### Finding the biaxial strain in the (0001) plane that gives Ta2Co9Mo (R3m) a wanted strain normal to the plane

Calculations with MACE-MPA-0 in MACE are used to determine the biaxial strain in the (0001) plane at which the strain normal to the plane of Ta2Co9Mo (R3m) comes to -0.50 %, within a tolerance of 0.10 %. Runs can be made at -1.6, -0.8, +0.8 and +1.6 %, but not at values in between or beyond these.

The search opens with a run at -1.6 %, and the result is 1.09 %.

The result up to this point is too high. It is known that a crystal that is stretched in a plane usually gets thinner across it, so the setting has to be shifted accordingly, and with -0.8 % the calculation gives 0.54 %.

A linear estimate from the last two runs places the target at roughly +0.71 %, so the next run is at the nearest available setting, +0.8 %. It gives -0.54 %.

The result is close enough to the target value of -0.50 % to fall within the tolerance, and the search is complete after three runs.